Finding the biaxial strain in the (010) plane that gives CoNiPt2 (Cmmm) a desired density

The question addressed here is at which biaxial strain in the (010) plane the density of CoNiPt2 (Cmmm) reaches 15.501 g/cm³, within 0.020 g/cm³, and it is answered by PBE calculations in SIESTA. Calculations are available only at -1, 0, +1 and +2 %, so the answer can be given only in terms of these settings.

The first setting tried is 0 %, which gives 15.612 g/cm³. The present value is too high. Given that stretching a crystal usually lowers its density, the appropriate step is towards +2 %, and the run at that setting returned 15.383 g/cm³.

Drawing a straight line through the two most recent runs places the target at roughly +1.0 %, so the next run is made at the nearest available setting, +1 %, and gives 15.495 g/cm³. With this value inside the tolerance, the search is complete, having taken three runs in total.